Which biaxial strain in the (001) plane gives Cd2TeSe (P-4m2) a minimum direct gap of 0.30 eV? The tolerance is 0.01 eV. Runs with PBE in VASP settle this. Each run must use one of the settings -4.5, -3, -1.5 and 0 %.

The first run, at -3 %, gives 0.33 eV. This is too high. One run does not show which way to go. A second run at 0 % gives 0.40 eV. A straight line through the two latest points reaches the target at roughly -4.3 %. The setting -4.5 % comes closest. The run there gives 0.28 eV. The results for -4.5 % and -3 % straddle 0.30 eV. The two settings are neighbours, so no setting lies between them. Neither result is close enough. The closest setting is -4.5 %, with a value of 0.28 eV. The target would be reached at about -3.9 % on a straight line.